### Selection by maximum zone-centre phonon frequency without LO shift among crystals of three elements

optB86b-vdW calculations in VASP 6.6.1 are used to identify, among 10 crystals of three elements, a crystal whose maximum zone-centre phonon frequency without LO shift equals 673.5 cm⁻¹ within 20.0 cm⁻¹. One candidate is calculated at a time.

For every candidate, the mean atomic mass is already available and is listed below.

| candidate | structure | mean atomic mass (u) |
|---|---|---|
| ZnHgSe2 | R3m | 106.0 |
| Al4PN3 | P-43m | 22.6 |
| LiIn2Pt | Heusler | 107.9 |
| ZrRu3C | Pm-3m | 81.3 |
| TaVN2 | P-6m2 | 65.0 |
| SrCaO4 | I422 | 31.9 |
| Pb4TeSe3 | Pm-3m | 149.2 |
| Sc2InN3 | P-3m1 | 41.1 |
| LaZnSi | P6_3/mmc | 77.5 |
| Ru3GaC | Pm-3m | 77.0 |

In previous results for crystals of three elements, the mean atomic mass and the maximum zone-centre phonon frequency without LO shift tend to move in opposite directions, so a higher mean atomic mass is taken to indicate a lower maximum zone-centre phonon frequency without LO shift when candidates are selected.

ZrRu3C is calculated first and gives 546.0 cm⁻¹. The result lies below the target, and the next candidate is therefore Ru3GaC, whose mean atomic mass is lower at 77.0 u. A value of 569.5 cm⁻¹ is obtained. The value falls short of the target, so a candidate with a lower mean atomic mass is chosen. For TaVN2 (65.0 u), 676.0 cm⁻¹ is obtained. The target of 673.5 cm⁻¹ is thus met by this crystal, and no further candidates were examined.